The formation energy was to come to -1.050 eV/atom, within 0.100 eV/atom, for one of 15 crystals of space group P4/mmm. The candidates were calculated singly with PBEsol in Quantum ESPRESSO 7.5. For each candidate the mean nearest-neighbour distance was known from earlier calculations, as listed in the following table.

```
candidate,mean nearest-neighbour distance (Å)
BaPd2P2,2.62
HfTiC2,2.23
Ag6AuPd,2.84
TiRu2Mo,2.62
K2ZrWO6,2.13
Na3Ag2,3.08
TiTaNbAl5,2.78
YHF2,2.14
Cd2Rh,2.71
ScGaN2,2.18
Ca2TiNiO6,2.01
RbLiAu2,2.89
Al2NiRh,2.51
TiMo3,2.70
TaCo2Rh,2.60
```

Among crystals of space group P4/mmm, earlier results had shown that the formation energy was mostly higher where the mean nearest-neighbour distance was larger. The candidates were picked with this in mind.

For YHF2, the first candidate, the formation energy came out as -2.839 eV/atom. This was too low, so a crystal with a larger mean nearest-neighbour distance came next: TiMo3, whose mean nearest-neighbour distance was 2.70 Å. It gave -0.115 eV/atom. A straight line through the last two results put the target at a mean nearest-neighbour distance of about 2.51 Å. Of the candidates left, Al2NiRh came nearest, at 2.51 Å, and gave -0.852 eV/atom. This was too high, so a crystal with a smaller mean nearest-neighbour distance came next: HfTiC2, whose mean nearest-neighbour distance was 2.23 Å. It gave -0.915 eV/atom. The value was above the target. A smaller mean nearest-neighbour distance was needed, and ScGaN2, at 2.18 Å, gave -1.050 eV/atom. This was the crystal that was sought, and the search stopped after five runs.